Which pressure gives CoNiSi2 (Pmc2_1) a volume per atom of 11.427 Å³? The tolerance is 0.030 Å³. Runs with PBE in VASP settle this. Each run must use one of the settings 0, 3, 6, 9 and 12 GPa.

Run one is at 0 GPa. It gives 11.956 Å³. It is known that pressure lowers the volume per atom. The value reached so far is too high. The next run therefore uses 6 GPa. Its result is 11.582 Å³. A straight line through the two latest points reaches the target at roughly 8.5 GPa. The setting 9 GPa comes closest. The run there gives 11.416 Å³. This lies within the tolerance, and the search ends.